# Screening of lead-doped crystals for a chosen substitution energy

Using VASP 6.6.1 with PBE, substitution energy is calculated candidate by candidate to find which of 15 lead-doped crystals reaches 7.516 eV within 0.300 eV. The table below lists the distance to the site's neighbours of each candidate, known from earlier calculations.

| candidate | crystal structure | defect | mean distance to neighbours (Å) |
|---|---|---|---|
| AlInP2 | P3m1 | Pb-doped, cell of 36 atoms | 2.7357 |
| ZrSe | NiAs type | Pb-doped, cell of 36 atoms | 2.9622 |
| RbLaAl2As2 | Pm | Pb-doped, cell of 24 atoms | 2.9325 |
| PdBi | NiAs type | Pb-doped, cell of 32 atoms | 2.8909 |
| AlInSbP | P3m1 | Pb-doped, cell of 36 atoms | 2.8503 |
| TiAl2 | I4_1/amd | Pb-doped, cell of 24 atoms | 2.9284 |
| AlInCu2S4 | I-4 | Pb-doped, cell of 32 atoms | 2.7949 |
| AlIn2Sb3 | P3m1 | Pb-doped, cell of 24 atoms | 3.0143 |
| Ba2ZrTiO6 | Fm-3m | Pb-doped, cell of 40 atoms | 2.9091 |
| SiSn | P3m1 | Pb-doped, cell of 24 atoms | 2.8626 |
| AlGa3O6 | R3 | Pb-doped, cell of 40 atoms | 2.2768 |
| Al4In4Sb3AsP4 | R3m | Pb-doped, cell of 32 atoms | 2.7879 |
| MgAl3B8 | P6/mmm | Pb-doped, cell of 48 atoms | 2.6958 |
| HfTi2CN2 | I4/mmm | Pb-doped, cell of 30 atoms | 2.4128 |
| Al3GaSb4 | R3m | Pb-doped, cell of 32 atoms | 2.9416 |

Within lead-doped crystals, previous results link a larger distance to the site's neighbours mostly to a lower substitution energy. The next candidate is chosen with this in mind.

For Pb-doped AlInP2, the first candidate, the calculated substitution energy is 2.003 eV. A smaller distance to the site's neighbours is needed, and Pb-doped HfTi2CN2 (2.4128 Å) is calculated next, returning 7.600 eV. Matching the target of 7.516 eV, this crystal is the one sought, found after two runs.